Finding the biaxial strain in its plane that gives Bi2Sb2Te3Se3 (single layer) a chosen mean nearest-neighbour distance

At which biaxial strain in its plane does the mean nearest-neighbour distance of Bi2Sb2Te3Se3 (single layer) reach 2.9004 Å, within 0.0010 Å? Calculations with PBE in GPAW 26.7.0 answer this. The possible settings are -1.6, -0.8, 0, +0.8 and +1.6 %. Values between them were not calculated.

The search starts at −0.8 %. This gives 2.8940 Å.

The result so far was too low. Since stretching a crystal usually moves its atoms apart, the next run used +0.8 %. It gave 2.9042 Å.

By a linear estimate, the target lies at about +0.20 %. The run is made at 0 %, the nearest possible setting. It yields 2.8998 Å.

This is within the tolerance, and the search ended.